We look for the biaxial strain in its plane at which the electron affinity of GaIn3Te4 (single layer) reaches 4.265 eV, within 0.030 eV, and answer this with HSE06 calculations in VASP. A relaxation with PBE provides the crystal structures for these calculations. At present the workflow accepts just the settings -1.5, 0, +1.5 and +3 %.

Our first run uses 0 % and returns 3.880 eV. Too low so far. To learn which way to go, we add a run at +1.5 %, which gives 4.068 eV. A straight line through the last two runs reaches the target at about +3.1 %. The nearest available setting is +3 %, and it gives 4.262 eV. This falls within the tolerance, which completes the search in three runs.